Finding a target mean nearest-neighbour distance among crystals of space group C222

12 crystals of space group C222. Looking for a mean nearest-neighbour distance of 1.90 Å (within 0.04 Å). One calculation per candidate, MACE-MPA-0 in MACE. Known mean atomic mass for each candidate:

| candidate | mean atomic mass (u) |
|---|---|
| Ti2NbVSi8 | 38.69 |
| Ti2CO6 | 22.64 |
| In8CuAu | 117.91 |
| Si3Sn9O16 | 50.31 |
| Hf2CO6 | 51.66 |
| ZrHf2TiSe8 | 93.99 |
| Ti2MoSi4Ge2 | 49.92 |
| Ta2NbSi6 | 69.26 |
| Ta2MoSi6 | 69.60 |
| Ta4W4SiCN4 | 111.09 |
| Ta2NbAl6 | 68.52 |
| HfTi2SiO8 | 35.86 |

Earlier results on crystals of space group C222: mean atomic mass and mean nearest-neighbour distance mostly rise together. A higher mean atomic mass usually means a larger mean nearest-neighbour distance. This guides which candidate to try. First calculation, ZrHf2TiSe8: 2.60 Å. Over target, so lower mean atomic mass next. Candidate Ti2MoSi4Ge2, mean atomic mass 49.92 u. Result: 2.56 Å. The value is too high. With a lower mean atomic mass of 22.64 u, Ti2CO6 is next and gives 1.57 Å. From the last two results, a straight line points to a mean atomic mass of about 31.73 u. Ran HfTi2SiO8 (35.86 u): 1.88 Å. Result for HfTi2SiO8 is 1.88 Å, close enough to 1.90 Å. Search ends after four runs.